### A worked example: the density of TaNbW2C4 (P2/m) as a function of the biaxial strain in the (100) plane

In this example, the question is at which biaxial strain in the (100) plane the density of TaNbW2C4 (P2/m) reaches 13.35 g/cm³, within 0.02 g/cm³. To answer it, we run calculations with r2SCAN in VASP. In this tutorial, the only settings we can run are -1, -0.5, 0, +0.5 and +1 %.

To begin, a run at 0 % yields 13.27 g/cm³.

So far the value is too low. Since stretching a crystal usually lowers its density, the next setting should lie on the side this points to, so we try −1 %. It gives 13.42 g/cm³.

A straight line through the last two runs reaches the target at about −0.53 %. The nearest available setting is −0.5 %, which gives 13.35 g/cm³.

This result is close enough to the target of 13.35 g/cm³, and the search stops here after three runs.